For Si5C7 (Cm), we want the share of Si replaced by Ge that gives a lattice parameter a of 13.305 Å within 0.040 Å. Calculations with PBEsol in the unnamed code settle this. Runs are possible only at the following settings: 0, 40, 60, 80 and 100 %.

Starting at 100 %, we get 13.529 Å.

Since the first run already used a setting at the edge of the range and gave too high a value, only one direction is left. The run with 60 % gives 13.172 Å.

A straight line through the last two runs reaches the target at about 75 %. The nearest available setting is 80 %, which gives 13.278 Å.

This result is close enough to 13.305 Å, so we stop here.

The table below lists every run described above, in the order in which it was made.

| share replaced (%) | a (Å) |
|---|---|
| 100 | 13.529 |
| 60 | 13.172 |
| 80 | 13.278 |